The task is to find the strain along [001] under uniaxial stress at which the mean nearest-neighbour distance of AlGa3InSb5 (Pm) reaches 2.7093 Å, within 0.0004 Å. Calculations with CHGNet 0.3.0 in the chgnet package answer this. Calculations are available only at 0, +1, +2 and +3 %.

The first run is at 0 %. It gives 2.7041 Å.

A result that is too low calls for a change of setting. The change is chosen because stretching a crystal usually moves its atoms apart. +2 % is taken next. It yields 2.7092 Å.

This is within the tolerance. The search ends here.